Here I determine, with PBE calculations in CP2K, the share of Lu replaced by Sc at which LuOs2 (P6_3/mmc) has a density of 17.758 g/cm³ within 0.200 g/cm³. My calculations cover 0, 25, 50, 75 and 100 % and nothing else.

At 100 %, the first result is 14.175 g/cm³. The first run uses the setting at one end of the range and gives a value that is too low. Only settings on one side remain, so 50 % comes next. It gives 15.941 g/cm³. Still short of the target, though on the right track, I continue to 25 % and obtain 16.791 g/cm³. I move further in the same direction to 0 %, since the last step was not enough. This gives 17.630 g/cm³. With this, the search is done. The result is within the tolerance, and it took four runs.